Our task is to find the thickness of a film with (100) faces at which SnO2 (P4_2/mnm) has a mean nearest-neighbour distance of 2.015 Å, within 0.001 Å. Calculations with PBEsol, run in Quantum ESPRESSO 7.5, will answer it. The choice is restricted to 4.8, 7.2, 9.5 and 11.9 Å, since these are the only settings at which a run can be made.

The first run, at 11.9 Å, gives 2.043 Å.

An extreme setting was used first, and it produced a value above what we want. The search can only go one way from there. The next run, with 7.2 Å, gives 2.029 Å.

We moved in the right direction, but too little. The next run, further on at 4.8 Å, gives 2.015 Å.

This is within the tolerance, and the search ends here after three runs.